The biaxial strain in the (0001) plane at which LaYAl2O6 (R32) attains a chosen band gap

Using GPAW with HSE06@PBE, we looked for the biaxial strain in the (0001) plane at which LaYAl2O6 (R32) attains a band gap of 6.682 eV, accepting results within 0.009 eV. Before the calculations reported here, each structure was relaxed with PBEsol. Runs are available at -2.4, -1.2, 0, +1.2 and +2.4 % and at no other settings.

The first run, at -2.4 %, gives 6.438 eV. Because the first run was already at a limit of the range and came out too low, the remaining choices all fall on one side. -1.2 % was next in line and produced 6.583 eV. Following a straight line through the two most recent runs, we expect the target around -0.4 %. At 0 %, the nearest available setting, we obtain 6.681 eV. This is within the tolerance of the target value, so the search ends here after three runs.